# Adjusting the biaxial strain in the (0001) plane to reach a required band gap of AlGa3Cu4O8 (P-3m1)

For AlGa3Cu4O8 (P-3m1), the biaxial strain in the (0001) plane is sought at which the band gap comes to 0.961 eV (within 0.009 eV). Calculations with PBE in Quantum ESPRESSO were used for this. The available settings are limited to -2.4, -1.2, 0, +1.2 and +2.4 %.

The initial run was done at 0 % and yields 0.924 eV. The value is below the target. Since a single run does not show which way to go, a second one was made at −1.2 %, giving 0.965 eV. That lies within the tolerance, and no further runs were needed. Interpolating between the runs, a value of exactly 0.961 eV is estimated at about −1.08 %.